**A target formation energy among crystals that contain iridium**

Which crystal, of 9 crystals that contain iridium, reaches a formation energy of -0.736 eV/atom, within 0.030 eV/atom? Candidates are calculated singly with SevenNet-l3i5 in SevenNet 0.13.0.

Known values of the mean nearest-neighbour distance, from earlier calculations:

| candidate | mean nearest-neighbour distance (Å) |
|---|---|
| TiIrO4 (Cmmm) | 1.983 |
| CoNiIrMo (Pmmm) | 2.588 |
| Al4CoNi2Ir (Pmmm) | 2.514 |
| Mn6CoIrN2 (Fm-3m) | 2.069 |
| NiIr5Si3Ge3 (Imm2) | 2.406 |
| Mn2HgIr4Ge (R-3m) | 2.593 |
| CoNi2IrSi8 (P2/m) | 2.332 |
| Ir4W (I4/m) | 2.724 |
| TiNi2IrSi4 (Pm) | 2.419 |

Earlier results for crystals that contain iridium show that those with a larger mean nearest-neighbour distance mostly have a higher formation energy. This guides the choice of candidate.

1. For Ir4W, the first candidate, the formation energy comes out as -0.248 eV/atom.
2. Above the target. Al4CoNi2Ir has a smaller mean nearest-neighbour distance, 2.514 Å, and gives -0.725 eV/atom.

That matches -0.736 eV/atom within the tolerance. The search stops after two runs.